**Finding the biaxial strain in the (111) plane that gives LaFe4Sb12 (Im-3) a chosen volume per atom**

Using PBEsol in Quantum ESPRESSO, we search for the biaxial strain in the (111) plane at which the volume per atom of LaFe4Sb12 (Im-3) equals 22.090 Å³, give or take 0.030 Å³. Calculations are available only at 0, +0.75, +1.5 and +2.25 %, so the answer has to be one of these settings.

The first run, at 0 %, gives 21.872 Å³. +1.5 % is the next choice: the value is too low, and stretching a crystal usually gives it more volume. It yields 22.275 Å³. Drawing a straight line through the last two results, we expect the target near +0.81 %. We therefore run at +0.75 %, the closest available setting, and obtain 22.074 Å³. This lies within the tolerance, so 22.090 Å³ counts as reached after three runs in total.